For Al2PN (P3m1), I searched for the biaxial strain in the (0001) plane that brings the volume per atom to 14.681 Å³ ± 0.020 Å³. All runs used SevenNet-l3i5 in SevenNet. Only the settings -0.75, 0, +0.75 and +1.5 % are open to me for calculations.

Starting point: +0.75 %, result 14.841 Å³.

At this point the result is too high. I know that stretching a crystal usually gives it more volume, so the next setting to try is 0 %. It gave 14.693 Å³.

The result lies within the tolerance of the target, so no further runs are needed.